Calculations with EAM, run in LAMMPS, are used to find the biaxial strain in the (001) plane that gives Ag (fcc) a density of 10.39 g/cm³ within 0.01 g/cm³. The runs are restricted to the settings -1.5, -0.75, 0, +0.75 and +1.5 %. Intermediate values cannot be computed.

The search begins at 0 %, with a result of 10.47 g/cm³. It is known that stretching a crystal usually lowers its density. With the current value too high, this points to +0.75 % as the next setting, which gives 10.44 g/cm³. A linear estimate through the two latest runs gives about +2.00 %. The run at the nearest setting, +1.5 %, yields 10.39 g/cm³. This value meets the tolerance, and no further runs are needed.